The task: find one of 16 crystals of space group P3m1 that contain carbon whose lattice parameter a is 3.7617 Å, within 0.0300 Å. We calculate candidates one by one with rVV10 in the unnamed plane-wave code. Each candidate comes with a known mean atomic mass, listed below.

```
candidate    mean atomic mass (u)
Si3SnPbC3                    55.8
Si4GeC3                      27.6
TaSi2C3                      45.5
TiSi2SnC2                    41.1
Nb2Si3Sn2C3                  54.4
GeSn5C4                      71.4
GePb5C4                     115.7
AlBSeC                       32.2
GeSn6C5                      70.4
Si3Sn4C9                     41.7
GePb6C5                     114.7
Si3Ge2Sn2C3                  50.3
ZrSi3Ge2C2                   43.1
Nb3GeSnC3                    63.3
Si2GeSnC2                    45.3
SiSn3C2                      68.0
```

Among crystals of space group P3m1 that contain carbon, a higher mean atomic mass mostly goes with a larger lattice parameter a, as earlier results show. This guides our next pick.

The search begins with AlBSeC, at a lattice parameter a of 2.8780 Å.

Too low. GePb6C5 has a higher mean atomic mass, 114.7 u. Its result is 3.7468 Å.

This crystal meets the target. No further calculation is needed.